This entry determines the biaxial strain in the (001) plane at which the in-plane stress of WSiC2 (I-42d) reaches 5.44 GPa, within 0.60 GPa, using PBEsol calculations in the unnamed plane-wave code. The data cover the settings -2, -1, +1 and +2 % and no others.

The first run, at −2 %, gives −6.13 GPa. The value so far is too low. Since more stretching needs more tensile stress, the next setting is −1 %, on the side this points to. It gives −3.02 GPa. On a straight line through the previous two results the target falls at about +1.7 %. Running at +2 %, the nearest setting, gives 5.81 GPa. With that, the result lies within the tolerance, and the search stops after three runs.